### A worked search: band gap across crystals that contain arsenic

Here we search among crystals. There are 11 crystals that contain arsenic to choose from. We want a band gap of 1.851 eV (within 0.070 eV). Each calculation uses VASP with HSE06 and covers one candidate. All structures had already been relaxed with r2SCAN. The calculations here used those structures. To guide the choice, we use the mean atomic mass. It is known for all candidates, as listed below.

| candidate | structure | mean atomic mass (u) |
|---|---|---|
| AlGaAsP | I2_12_12_1 | 50.65 |
| AlGaIn2AsP3 | Cm | 61.77 |
| Cd2SiSnAs4 | Aem2 | 83.91 |
| Mg2Ge2AsP3 | C2 | 45.21 |
| B5As4P | R3m | 38.47 |
| Al2InAs3 | P3m1 | 65.59 |
| Al3In3Sb4As2 | P3m1 | 88.52 |
| Ga4As3P | P-43m | 66.83 |
| In5Sb2As3 | I-4m2 | 104.24 |
| Zn2GeSnAs4 | Aem2 | 77.72 |
| Ga3AlAs4 | R3m | 66.98 |

Among crystals that contain arsenic, a higher mean atomic mass mostly goes with a smaller band gap. This guides our choice. First up: Mg2Ge2AsP3. We get a band gap of 2.055 eV. Too high, so the next pick has a higher mean atomic mass. That is AlGaAsP, at 50.65 u, and it comes out at 2.177 eV. The value for AlGaAsP went the wrong way. A rule of thumb is only a tendency. Clearly the mean atomic mass is not the whole story. We keep searching. Since the value exceeds the target, the next candidate should have a higher mean atomic mass. This is AlGaIn2AsP3, at 61.77 u, which yields 1.817 eV. So this is the crystal that matches the target of 1.851 eV. The search ends.